For Cu (hcp), the in-plane stress depends on the biaxial strain in the (11-20) plane. The search seeks an in-plane stress of 3.5 GPa, within 0.5 GPa. The calculations use SIESTA with PBE. The possible settings are -2.4, -1.2, +1.2 and +2.4 %. Values between them were not calculated.

The search starts at -1.2 %. This gives -2.7 GPa. The result so far was too low. Since more stretching needs more tensile stress, the next run used +1.2 %. It gave 2.4 GPa. The direction was right, but the step was too short. A run at +2.4 % follows. The result is 4.7 GPa. Neither +1.2 % nor +2.4 % gives a result within the tolerance, although the target of 3.5 GPa lies between them. They are neighbouring settings. The closer value, 2.4 GPa, belongs to +1.2 %. A straight line between the two results reaches the target at about +1.8 %.